The aim was to find, among 13 crystals that contain nitrogen, a crystal whose density equals 2.88 g/cm³ to within 0.40 g/cm³. Each candidate was calculated in turn using vdW-DF2 in SIESTA. The mean atomic mass of every candidate is known in advance and is given in the following table.

```
candidate          mean atomic mass (u)
TaWN2 (Pmm2)                      98.20
GaSbN2 (P3m1)                     54.87
Sc2AlN3 (Immm)                    26.49
HfTi2CN2 (P3m1)                   52.37
Ti2CN (R-3m)                      30.44
Li8PH2N (I-4)                      8.54
KCuMoN2 (P-4m2)                   45.32
Hf2CN (R-3m)                      95.75
V2N (I4_1/amd)                    38.63
ScN (rock salt)                   29.48
Si3N4 (P6_3/m)                    20.04
Sc3Al2N5 (I4/mmm)                 25.89
ScAlN2 (P3m1)                     24.99
```

Earlier data for crystals that contain nitrogen suggest that the mean atomic mass and the density vary together: where the mean atomic mass is higher, the density is mostly higher as well. The choice of candidates followed this pattern.

The first candidate, Hf2CN, gave a density of 12.41 g/cm³. With the result above the target, the search moved to Sc3Al2N5, whose mean atomic mass is lower at 25.89 u, and obtained 3.89 g/cm³. Linear estimation from the two most recent results points to a mean atomic mass of about 17.61 u. Among the remaining crystals, Si3N4, with 20.04 u, is closest and gave 3.01 g/cm³. As the value lies within the tolerance, this is the crystal sought, found after three runs.